**Finding a given band gap among crystals that contain nitrogen**

The question is which of 12 crystals that contain nitrogen has a band gap of 1.0 eV, within 0.1 eV. The band gap is calculated with rev-vdW-DF2 in VASP, one candidate at a time.

Below is the mean nearest-neighbour distance of each candidate, taken from earlier calculations.

```
candidate	mean nearest-neighbour distance (Å)
ScBN2 (Pmma)	1.62
B3AsN2 (R32)	1.55
B2PN (C2/m)	1.56
Ga4B2P3N3 (P3m1)	1.97
ScB7N8 (Cmm2)	1.49
AlB3SbN3 (Imm2)	1.59
MoN (I4/mmm)	2.08
B2PN (Pmm2)	1.56
Al3In3Sb2N4 (P3m1)	2.22
AlB3As2N2 (Pmm2)	1.63
YGaBN3 (Cmcm)	1.75
B2SbN3 (P-6m2)	1.76
```

Among crystals that contain nitrogen, a larger mean nearest-neighbour distance has mostly gone with a smaller band gap in earlier results. That guided the choice here.

Al3In3Sb2N4 comes first. The calculation gives 0.0 eV.

Below the target. B2SbN3 has a smaller mean nearest-neighbour distance, 1.76 Å, and gives 0.0 eV.

That is too low, so the next candidate has a smaller mean nearest-neighbour distance: B3AsN2, at 1.55 Å. It gives 1.0 eV.

So this crystal is the one that was wanted, and no further candidates need to be checked.